Which of 12 crystals of space group R3m has a band gap of 3.694 eV, within 0.090 eV? To find out, we calculate the band gap of one candidate after another with LAK in VASP 6.6.1. These calculations start from structures that had previously been relaxed with PBE.

Each candidate's mean atomic mass, which is known beforehand, is given below.

| candidate | mean atomic mass (u) |
|---|---|
| Ca3SiO5 | 25.4 |
| In4As3N | 87.3 |
| In7As3P4 | 82.3 |
| ZnHg3Te3Se | 141.1 |
| MgZn3SnO6 | 39.6 |
| Mg4Te2SeS | 57.9 |
| ZrSi4C5 | 26.4 |
| Cd4Te3Se | 113.9 |
| Al7As3P4 | 38.4 |
| MgHgTeSe | 107.9 |
| Ga7As3P4 | 59.8 |
| Pd5SnPb | 122.6 |

For crystals of space group R3m, previous results indicate that the band gap is mostly smaller where the mean atomic mass is higher. This trend is used to choose candidates.

The first candidate is ZnHg3Te3Se, and its band gap comes out as 0.000 eV.

This is too low, so a crystal with a lower mean atomic mass is next: Ca3SiO5, whose mean atomic mass is 25.4 u. It gives 3.661 eV.

This crystal therefore meets the requirement, which completes the search.